Searching among crystals of four elements for a wanted minimum direct gap

Our question: among 13 crystals of four elements, which one has a minimum direct gap of 2.87 eV, to within 0.10 eV? Each candidate is calculated separately with PBEsol in GPAW 26.7.0. Here is the formation energy for each candidate, as found in earlier calculations.

```
candidate   structure  formation energy (eV/atom)
Lu2ScNbO7          Cm                      −3.314
ZnAl4CdO8          Cm                      −2.409
MgAl4PbO8       F-43m                      −2.581
HfSn3Se2S6         Cm                      −0.656
BaHfFe2O6          R3                      −2.212
BaNi2Sb2O8        R-3                      −1.338
Mg2Zn2Se3S         Pm                      −0.978
TaNbV2O10          P4                      −2.549
LaAgW2O8         C2/m                      −2.285
CaZn3SeS3        P3m1                      −0.986
Zn2BeSeS2        Imm2                      −0.840
Mg2VBO6            R3                      −2.510
CuTeCN         P6_3mc                       0.388
```

A useful pattern from earlier results: among crystals of four elements, a higher formation energy mostly comes with a smaller minimum direct gap. We will use this as a guide.

Starting with BaHfFe2O6, we get a minimum direct gap of 0.93 eV. We are below the target, so we go to Lu2ScNbO7, whose formation energy of −3.314 eV/atom is lower. This gives 4.10 eV. A linear estimate from the last two results suggests a formation energy of about −2.886 eV/atom. Among the crystals still left, MgAl4PbO8 is nearest, at −2.581 eV/atom. Its result is 2.84 eV. We are now close enough to the target of 2.87 eV, and this crystal is the one we wanted.